**Protocol: setting the volume per atom of Y2Sc2In3N7 (Imm2) through the share of In replaced by Ga**

The question here is which share of In replaced by Ga gives Y2Sc2In3N7 (Imm2) a volume per atom of 11.43 Å³, to within 0.06 Å³. Calculations with PBEsol, run in the unnamed code, are used to answer it. Calculations are available only at the following settings: 0, 33.3, 66.7 and 100 %.

We begin at 0 %, which yields 12.70 Å³.

The value obtained at the extreme setting used first is too high. This leaves only the settings on one side to be examined, beginning with 66.7 %, for which the calculation gives 11.84 Å³.

A straight line through the last two runs reaches the target at about 98 %. The nearest available setting is 100 %, which gives 11.43 Å³.

With this the target of 11.43 Å³ is met within the tolerance, and the search is complete.